The question is at which biaxial strain in the (001) plane the mean nearest-neighbour distance of Cd2SeS (P-4m2) reaches 2.5992 Å, within 0.0006 Å. Calculations with PBE in GPAW answer it. Calculations are available only at -2.4, -1.6, -0.8 and 0 %, so the answer must be chosen from these settings.

The search begins at -2.4 % with a value of 2.5862 Å. Because stretching a crystal usually moves its atoms apart, a value that is too low calls for a move to -0.8 %. That setting gives 2.5947 Å. A straight line through the two latest results gives about +0.05 % for the target. The nearest available setting, 0 %, yields 2.5991 Å. The target of 2.5992 Å is thereby reached within the tolerance, after three runs in total.

The table below lists all runs described above, in the order in which they were performed.

```
strain (%),mean nearest-neighbour distance (Å)
-2.4,2.5862
-0.8,2.5947
0,2.5991
```